The aim is to find, among 11 crystals that contain silicon, one with an elastic constant C11 of 219.25 GPa, within 10.00 GPa. Candidates are calculated one by one with PBE in VASP.

Each candidate's volume per atom is already known from earlier calculations, as listed below.

```
candidate  structure  volume per atom (Å³)
Ti3AlSi        Pm-3m                  19.4
Si3Sn            R3m                  24.0
SiGe2           P3m1                  22.5
HgSiAsN         P3m1                  19.4
Si5GeN8         R-3m                   8.7
TaSi          I4_1md                  17.1
Cs2SiF6        Fm-3m                  20.7
FeSi2         P4/mmm                  12.5
Si3N4          I-43d                   9.8
Si3N4         P6_3/m                  10.6
Si5Pb           P3m1                  23.3
```

In earlier results for crystals that contain silicon, volume per atom and elastic constant C11 mostly move in opposite directions. A candidate with a larger volume per atom is therefore expected to have a lower elastic constant C11.

Starting with Si3N4 (P6_3/m) gives 404.02 GPa. That is too high, so the next candidate has a larger volume per atom: TaSi, at 17.1 Å³. It gives 219.78 GPa. A match. Search finished after two runs.